The task is to find which of 12 crystals that contain aluminium has a maximum zone-centre phonon frequency without LO shift of 722.85 cm⁻¹, within 20.00 cm⁻¹. For this, the maximum zone-centre phonon frequency without LO shift of one candidate after another is calculated with SevenNet-0, using SevenNet 0.13.0. Before the search is started, the known values of volume per atom for the candidates are listed, taken from earlier calculations.

| candidate | volume per atom (Å³) |
|---|---|
| La2YAlO6 (P4/mmm) | 13.7 |
| LaYAl2O6 (R32) | 10.8 |
| Al3SbAs2 (P3m1) | 25.5 |
| Al5GaAs2N4 (P31m) | 14.5 |
| ScAlAsP (Pmm2) | 24.7 |
| LuMn2AlAs (I4mm) | 16.2 |
| Ta3Al3C5 (P6_3/mmc) | 11.5 |
| Al5SbAs2P2 (R3m) | 23.4 |
| V3AlO6 (R3) | 10.3 |
| Ta3AlRu8 (R3m) | 15.5 |
| La2YAlO6 (R-3) | 13.4 |
| Al6CoNiRu4 (Cmmm) | 13.1 |

Earlier results for crystals that contain aluminium show that those with a larger volume per atom mostly have a lower maximum zone-centre phonon frequency without LO shift. This is used to guide the choice of the next candidate. A value of 653.20 cm⁻¹ is obtained for La2YAlO6 (R-3), the first candidate. The result lies below the target. For this reason LaYAl2O6 is taken next, as its volume per atom is smaller (10.8 Å³). A value of 728.26 cm⁻¹ is obtained. This result lies within the tolerance, and the search among the crystals is stopped here after two runs.